The question is which of 10 crystals of three elements reaches an effective electron mass of 0.351 mₑ, to within 0.020 mₑ. Each candidate is calculated separately with r2SCAN, using GPAW. Each candidate's band gap is known from earlier calculations. The values are:

\begin{tabular}{lrr}
\hline
candidate & structure & band gap (eV) \\
\hline
TlPbI3 & Cmcm & 2.501 \\
CaTiO3 & Pnma & 2.836 \\
KNbS3 & R3m & 0.725 \\
TlBO3 & R-3c & 1.220 \\
SiGeO4 & Cc & 5.402 \\
AlBiO3 & R3c & 3.469 \\
SrSn6N8 & Imm2 & 1.957 \\
RbClO3 & R3m & 5.583 \\
NaMgF3 & Cmcm & 7.869 \\
CaMgSe2 & P4/mmm & 1.981 \\
\hline
\end{tabular}

To decide which candidate to try, we use what is known about crystals of three elements. Earlier results show that those with a larger band gap mostly have a larger effective electron mass. The first calculation is for RbClO3 and gives 1.174 mₑ. The result is above the target. The next choice is a crystal with a smaller band gap: TlBO3, at 1.220 eV. It gives 0.345 mₑ. The value is within the tolerance. This crystal is therefore the one sought, and the search ends after two runs.